A screen of crystals of space group Pmm2 for a target maximum zone-centre phonon frequency without LO shift

Using PET-OMat-S in UPET, we went through 10 crystals of space group Pmm2 one candidate at a time, looking for one with a maximum zone-centre phonon frequency without LO shift of 222.44 cm⁻¹, within 10.00 cm⁻¹. Each candidate's mean nearest-neighbour distance is already available from earlier calculations, and we list these values here.

| candidate | mean nearest-neighbour distance (Å) |
|---|---|
| CuAuPdSn | 2.7720 |
| TaNbCoRu5 | 2.7030 |
| ZrHfNb2O8 | 2.0771 |
| Fe2Co2Ni3Pd | 2.4966 |
| Fe2CoPt2Ir3 | 2.6377 |
| NiIrSi2 | 2.3780 |
| CuAuSb | 2.7086 |
| NbPtIrW5 | 2.5904 |
| Nb2CuIr | 2.7600 |
| In4B4Sb5As3 | 2.3911 |

Earlier work on crystals of space group Pmm2 shows that their mean nearest-neighbour distance and maximum zone-centre phonon frequency without LO shift mostly move in opposite directions: a larger mean nearest-neighbour distance tends to mean a lower maximum zone-centre phonon frequency without LO shift. This informs our choice.

The search starts with CuAuSb, which gives 161.21 cm⁻¹.

Since the value is too low, the next candidate should have a smaller mean nearest-neighbour distance. We chose Fe2CoPt2Ir3, with 2.6377 Å, and found 214.44 cm⁻¹.

That result lies within the tolerance, which makes this crystal the one sought. The search took two runs in total.